This search looks for a crystal among 10 crystals of three elements whose maximum atomic spin moment comes to 2.9 μB, to within 0.1 μB. Each is calculated in turn with PBE in Quantum ESPRESSO 7.5.

For each candidate, volume per atom is already known from earlier calculations:

```
candidate  structure  volume per atom (Å³)
CoCu6Pt        P-6m2                 12.37
K2MnF4        I4/mmm                 17.05
Mn2FeNi9      P4/mmm                 11.29
CaCoO2        P4/mmm                 11.71
MnPtSe2        P-3m1                 18.70
Fe3Co2Pd        Cmmm                 12.41
Fe4Co3Ni      P4/mmm                 11.51
TiVO4          I-4m2                 11.33
NbCrN2         P-6m2                  9.67
Cr5NiTe6       P-3m1                 22.29
```

Earlier results on crystals of three elements show a trend: where volume per atom is larger, maximum atomic spin moment is mostly larger. Candidates are chosen with this in mind.

Starting point CoCu6Pt, result 1.6 μB.

Result too low. Next candidate K2MnF4, volume per atom 17.05 Å³, larger than before. Result 4.1 μB.

This is too high, so a crystal with a smaller volume per atom comes next: Fe3Co2Pd, whose volume per atom is 12.41 Å³. It gives 2.9 μB.

2.9 μB for Fe3Co2Pd is within tolerance. Three runs in all.